Which of 9 crystals that contain oxygen has a density of states near the Fermi level of 0.39 states/eV per atom, within 0.02 states/eV per atom? The density of states near the Fermi level is calculated with PBE+U in the unnamed plane-wave code, one candidate at a time. The volume per atom of each candidate is known from earlier calculations, as listed below.

```
candidate                 volume per atom (Å³)
Sr2TiTaO6 (P4/mmm)                      12.927
Ba2HfNbO6 (P4/mmm)                      14.448
MnInO3 (P6_3/mmc)                       12.254
Cu2SeO (P-6m2)                          13.434
FeO (rock salt)                         10.238
YTiO3 (cubic perovskite)                11.837
Sr2TiCrO6 (P4/mmm)                      11.928
TaNbO4 (Cmmm)                           12.002
NbMoO4 (Cmmm)                           11.608
```

Guiding the choice is a trend from earlier results for crystals that contain oxygen: those with a larger volume per atom mostly have a lower density of states near the Fermi level. A first calculation, for Sr2TiTaO6, returns 0.21 states/eV per atom. Since the result falls short of the target, Sr2TiCrO6 follows, with a smaller volume per atom of 11.928 Å³, and yields 0.38 states/eV per atom. That matches the target of 0.39 states/eV per atom, so this is the crystal the search was looking for. Total: two runs.